# Target lattice parameter a for InB5N6 (P-62m): scan of pressure

Which pressure gives InB5N6 (P-62m) a lattice parameter a of 4.6079 Å within 0.0010 Å? Runs with PET-OMAD-S+D3(BJ) in UPET answer this. The available settings are limited to 0, 2, 4 and 6 GPa.

First run at 2 GPa gives 4.6239 Å. It is known that pressure usually shortens the lattice parameters. With the value too high, this favours 4 GPa, which gives 4.6155 Å. By a straight line through the last two runs, the target lies at about 5.8 GPa. Run at 6 GPa, the nearest available: 4.6077 Å. The search is complete after three runs, as this result lies within tolerance.